The task: among 11 crystals of space group P-6m2, find one with a maximum atomic spin moment of 0.629 μB, give or take 0.040 μB. Each candidate is calculated separately with PBE+D3(BJ), using GPAW. For each candidate, the volume per atom is known from earlier calculations and is shown in the table.

```
candidate   volume per atom (Å³)
ZrVS4                      19.01
NbVO4                      11.36
VGaTe4                     24.80
NbFeAs2Cl2                 17.91
VBiSe2O2                   16.55
VTeSe                      21.27
VInTe4                     26.73
MnCdAsCl                   24.58
VAlTe4                     25.02
YVSe4                      22.82
Ti3ReS8                    17.93
```

For crystals of space group P-6m2, earlier results show the volume per atom and the maximum atomic spin moment mostly rising together, so a larger volume per atom suggests a larger maximum atomic spin moment. That guides our choice.

1. Starting with MnCdAsCl, we get 4.281 μB.
2. Since the result exceeds the target, the next candidate has a smaller volume per atom. This is NbVO4 (11.36 Å³), which gives 0.611 μB.

This crystal meets the target, and we have found it after two runs.